At which biaxial strain in the (10-10) plane does the volume per atom of GeI3 (R-3) reach 45.60 Å³, within 0.20 Å³? This is answered here by calculations with HSE06+D3 in VASP 6.6.1. The data set covers the settings -3, -1.5, 0, +1.5 and +3 % and no others.

Run one is made at 0 %. It gives 46.59 Å³. Because stretching a crystal usually gives it more volume, a result that is too high tells us which side to search on. The next run uses −3 % and gives 44.53 Å³. The last two results, joined by a straight line, reach the target at about −1.4 %. Taking the nearest available setting, −1.5 %, gives 45.64 Å³. Since this lies within the tolerance, the search is finished.